### Looking for a target volume per atom among crystals of two elements

This search goes through 10 crystals of two elements to find one with a volume per atom of 20.6 Å³, within 0.8 Å³. The volume per atom is calculated for one candidate at a time, using BLYP+D3 in VASP 6.6.1.

The table below gives the mean atomic mass of each candidate, which is known beforehand.

```
candidate     structure  mean atomic mass (u)
Li2Se      antifluorite                 30.95
In2Au      antifluorite                142.20
ZrO2             Pca2_1                 41.07
TlF                Fmmm                111.69
GaP            wurtzite                 50.35
SiC              P6_3mc                 20.05
InAs        zinc blende                 94.87
PtS2          CdI2 type                 86.40
TiO2           P4_2/mnm                 26.62
LaTe          rock salt                133.25
```

To choose among the candidates, we lean on earlier results for crystals of two elements. In those, a higher mean atomic mass mostly came with a larger volume per atom.

Starting with LaTe, we get 34.8 Å³. The result is above the target, so we move to a lower mean atomic mass and try GaP, at 50.35 u. It gives 21.1 Å³. This is close enough to the target of 20.6 Å³, so the search ends with this crystal after two runs.